## The magnetocrystalline anisotropy energy of Ni3Pt (Cu3Au type) as a function of biaxial strain in the (111) plane: work so far

At which biaxial strain in the (111) plane does Ni3Pt (Cu3Au type) reach a magnetocrystalline anisotropy energy of 0.1472 meV/atom, within 0.0100 meV/atom? We settle this with PBEsol calculations done in GPAW 26.7.0. The calculations can be done at -1, 0, +1 and +2 % and at no other settings.

Our first calculation was done at 0 %. It gives 0.0000 meV/atom.

Too low, and with one run we do not know in which direction to change the setting. The second run, at −1 %, gives −0.0459 meV/atom.

The value moved the wrong way, so the next setting is +2 %, on the other side, with a result of 0.1528 meV/atom.

That meets the target of 0.1472 meV/atom within the tolerance, which ends the search after three runs.